**Searching crystals that contain potassium for a wanted refractive index**

Among 12 crystals that contain potassium, we look for one that reaches a refractive index of 1.45, within 0.02, calculating each candidate with PBEsol in VASP.

Earlier calculations provide the following values of the band gap for the candidates.

| candidate | band gap (eV) |
|---|---|
| KNa7Se4 (P-43m) | 1.99 |
| KAu3Se2 (P-3m1) | 0.84 |
| K7NaO4 (P-43m) | 1.75 |
| K2LaAgCl6 (Fm-3m) | 3.10 |
| K4HBr3 (Pm-3m) | 3.27 |
| RbK3H4 (Pm-3m) | 2.91 |
| K4I3Cl (Im-3m) | 3.49 |
| K4HCl3 (Pm-3m) | 3.73 |
| K4BrF3 (Pm-3m) | 5.04 |
| KClO3 (P2_1/m) | 5.43 |
| K2PtCl6 (P4/mnc) | 1.73 |
| K4HI3 (Pm-3m) | 2.97 |

Earlier results for crystals that contain potassium show that those with a larger band gap mostly have a lower refractive index, and this guides the choice of the next candidate. A first calculation for K7NaO4 yields 1.80. The result lies above the target. We therefore turn to K4HI3, whose band gap of 2.97 eV is larger, and obtain 1.71. A larger band gap should bring the value down, so we try K4HCl3 (3.73 eV) and find 1.57. This is too high, so the next candidate has a larger band gap: K4BrF3, with 5.04 eV. It gives 1.46. This crystal is therefore the one the search looks for.